## Searching among crystals that contain cadmium for a chosen density

Which of 11 crystals that contain cadmium has a density of 5.5 g/cm³, within 0.1 g/cm³? To answer this, the density of one candidate after another is calculated with PBEsol in VASP 6.6.1.

The following table lists the candidates together with their known mean atomic mass.

| candidate | structure | mean atomic mass (u) |
|---|---|---|
| CdSbS2Br | C2/m | 75.6 |
| Cd4SnTe4Se | R3m | 115.8 |
| CsCdN3O6 | R3 | 34.8 |
| CdSnF6 | R-3 | 43.1 |
| BeCdTeSe | P3m1 | 82.0 |
| Be2CdHgS4 | P3m1 | 57.4 |
| Mg3ZnCd4Te5Se3 | Pm | 91.4 |
| Cd5PbTeSe5 | Cm | 107.6 |
| CdSiP2 | P-4m2 | 50.6 |
| ZnCd2Te3 | P3m1 | 112.2 |
| ZnCd3S4 | P3m1 | 66.4 |

Previous work on crystals that contain cadmium indicates that a higher mean atomic mass usually accompanies a higher density. This relation helps decide which candidate to try next. The search starts with CsCdN3O6. Its calculated density is 4.0 g/cm³. As the result falls short of the target, we turn to a crystal with a higher mean atomic mass, namely BeCdTeSe (82.0 u), which yields 5.5 g/cm³. The result falls within the tolerance, so this crystal is the one sought, found after two runs.